Which of 11 crystals that contain titanium reaches a band gap of 4.973 eV, within 0.100 eV? We answer by computing candidates in turn with DD-RSH-CAM in VASP 6.6.1. Before computing these properties, we relaxed each structure with HSE06. The table below lists the known mean atomic mass of each candidate.

| candidate | mean atomic mass (u) |
|---|---|
| PbTiO3 (P4mm) | 61 |
| TiO2 (I4_1/amd) | 27 |
| TiSiO4 (I-4m2) | 23 |
| BaTiO3 (Amm2) | 47 |
| SrTiO3 (R-3c) | 37 |
| Li8TiSnO8 (Amm2) | 19 |
| SrTiO3 (I4/mcm) | 37 |
| TiGeO4 (I-4m2) | 31 |
| TiSnO4 (I-4m2) | 38 |
| TiPbS3 (P4mm) | 70 |
| TiO2 (Fd-3m) | 27 |

The choice of candidates follows a trend in earlier results for crystals that contain titanium. There, a higher mean atomic mass mostly comes with a smaller band gap.

TiO2 (I4_1/amd) is calculated first. The result is 4.597 eV. The result undershoots. A lower mean atomic mass should help, so we take TiSiO4 (23 u). It returns 5.036 eV. The target, 4.973 eV, is thus met by this crystal. In total the search took two runs.